The target is a lattice parameter b of 4.303 Å for HfTi4N5 (Immm), within 0.004 Å, and the setting to find is the pressure. The runs used PBE in VASP 6.6.1. The setup allows runs at 0, 4, 8, 12 and 16 GPa and at no other settings.

The first run, at 0 GPa, gives 4.321 Å. The value so far is too high. Since pressure usually shortens the lattice parameters, the next run was 4 GPa, which gave 4.301 Å. This lies within the tolerance of the target, which ends the search.